## A crystal with a prescribed formation energy from among crystals that contain aluminium

Among 15 crystals that contain aluminium, I looked for one with a formation energy of -1.838 eV/atom within 0.100 eV/atom, calculating the formation energy with SevenNet-l3i5 in SevenNet for one candidate at a time.

Earlier calculations provide the volume per atom for each of the candidates. These values are collected in the table below.

| candidate | structure | volume per atom (Å³) |
|---|---|---|
| Sr2AlBiO6 | P4/mmm | 13.47 |
| AlGa4SbAs4 | I-4m2 | 24.89 |
| Al2Ni9Ge | P-3m1 | 11.29 |
| ScAl2GaN4 | P-42m | 11.89 |
| LuAl2BiO6 | P4/mmm | 10.42 |
| LaAlSe3 | cubic perovskite | 23.99 |
| AlHgO2 | R-3m | 11.86 |
| LaAlO3 | Imma | 11.15 |
| MgZn2Al2Si3N8 | Pm | 10.70 |
| BaNb2Al2Pb3O12 | I4mm | 12.87 |
| YAl2GaO6 | R3 | 10.38 |
| Al3GaO6 | Cm | 10.02 |
| AlNiAg | R3m | 15.31 |
| Al4CuIr | P4/mmm | 17.02 |
| Ti4TaAlGa4 | C2/m | 15.98 |

I chose candidates using a trend seen in earlier results for crystals that contain aluminium: those with a larger volume per atom mostly also have a higher formation energy. The first candidate was AlGa4SbAs4, for which I obtained a formation energy of -0.325 eV/atom. This is too high, so I turned to a crystal with a smaller volume per atom: Ti4TaAlGa4, whose volume per atom is 15.98 Å³. It gave -0.431 eV/atom. The value exceeds the target. I therefore chose a candidate with a smaller volume per atom, namely Al3GaO6 (10.02 Å³), and obtained -2.719 eV/atom. A linear estimate from the last two results places the target near a volume per atom of 12.31 Å³. The nearest remaining candidate is ScAl2GaN4, with 11.89 Å³, which gave -1.182 eV/atom. Drawing a straight line through the two most recent points, I expect the target at a volume per atom of roughly 11.09 Å³. I therefore calculated LaAlO3, whose volume per atom of 11.15 Å³ is the closest left, and obtained -3.315 eV/atom. The result lies below the target, which calls for a larger volume per atom. I took AlHgO2, at 11.86 Å³, and its calculation gave -1.776 eV/atom. At -1.776 eV/atom, the -1.838 eV/atom target is met by AlHgO2. In all, the search required six runs.